Goal: a volume per atom of 19.827 Å³, within 0.800 Å³, among 9 crystals that contain magnesium. Candidates are run singly with PET-OMAD-S in UPET. Each candidate's mean atomic mass is known in advance:

| candidate | mean atomic mass (u) |
|---|---|
| Mg4Te3Se (P3m1) | 70 |
| MgZnTe2 (R-3m) | 86 |
| MgZn3Se2S2 (Cm) | 55 |
| Mg2Zn3O5 (R-3m) | 32 |
| Mg2CdAsCl3 (P4/mmm) | 49 |
| Mg7Al (P-6m2) | 25 |
| MgCd3TeSe3 (P3m1) | 91 |
| MgNiH2 (P4/mmm) | 21 |
| MgNi3B (Pm-3m) | 42 |

Among crystals that contain magnesium, a higher mean atomic mass has mostly gone with a larger volume per atom in earlier results. The search uses this to choose candidates.

Mg4Te3Se is calculated first and gives 31.430 Å³.

The value is too high. Mg2Zn3O5, whose mean atomic mass is lower at 32 u, gives 9.575 Å³.

The last two results, joined by a straight line, point to a mean atomic mass of about 50 u. Next is Mg2CdAsCl3 (49 u): 21.856 Å³.

Estimating linearly, the target corresponds to a mean atomic mass of about 46 u. MgNi3B, at 42 u, is run next and gives 11.147 Å³.

The search rule, applied to the data collected, narrows the required mean atomic mass to between 42 u and 49 u. None of the candidates still untested lies inside these limits. Mg2CdAsCl3 came closest, with 21.856 Å³. The search is therefore stopped without a crystal that meets the target of 19.827 Å³.